Using the biaxial strain in the (001) plane to reach a given density for NbP (I4_1md)

For NbP (I4_1md), which biaxial strain in the (001) plane gives a density of 6.76 g/cm³, to within 0.01 g/cm³? Calculations with MACE-MPA-0, run in MACE, will tell us. Calculations are possible at -3, -2, -1 and 0 %, but not at any setting in between.

At 0 %, the first calculation gives 6.62 g/cm³. The value so far is too low. Since stretching a crystal usually lowers its density, the next setting should be -1 %, which gives 6.69 g/cm³. A straight line through the last two runs reaches the target at about -2.0 %. The nearest available setting is -2 %, which gives 6.76 g/cm³. This is within the tolerance, so the search stops here.